The question is which share of In replaced by Ga gives InAs (rock salt) a volume per atom of 20.12 Å³, to within 0.20 Å³, and it is answered by HSE06 calculations in VASP. Here the available settings are 0, 25, 50, 75 and 100 %, and results exist for no others.

Starting at 50 %, the result is 21.07 Å³. The value is above the target, but one run alone does not show the direction, so we try 25 % next and obtain 21.96 Å³. The linear estimate from the last two runs is about 77 %, so the next run is at the nearest available setting, 75 %. It gives 20.05 Å³. Since this lies within the tolerance of the target value, we stop here, having made three runs in total.

Each run mentioned above appears once in the table that follows, in the order it was done.

| share replaced (%) | volume per atom (Å³) |
|---|---|
| 50 | 21.07 |
| 25 | 21.96 |
| 75 | 20.05 |